The task was to find the biaxial strain in the (001) plane at which the mean nearest-neighbour distance of TaRuSi (Ima2) reached 2.5188 Å, within 0.0002 Å. This was answered with calculations using r2SCAN in VASP 6.6.1. Calculations were possible only at -1, 0, +1 and +2 %, so the search was restricted to these settings.

A first run was made at 0 %. It gave 2.5096 Å. So far the value had been too low. It is established that stretching a crystal usually moves its atoms apart, so +2 % was chosen for the next run, and it gave 2.5188 Å. This met the requirement, and no further runs were made.